The question is at which biaxial strain in the (0001) plane the band gap of LiBiO3 (R-3c) reaches 0.619 eV, within 0.006 eV. Calculations with PBE in Quantum ESPRESSO 7.5 answer it. No settings other than -2, -1, 0, +1 and +2 % were accessible to the calculations.

The search starts at 0 %, which gives 0.557 eV. Since the value is too low and one run leaves the direction open, the next run is at +2 %, giving 0.498 eV. Drawn through the last two runs, a straight line meets the target at about −2.1 %. The next run is at −2 %, the nearest setting, and gives 0.618 eV. This is close enough to the target, and three runs suffice.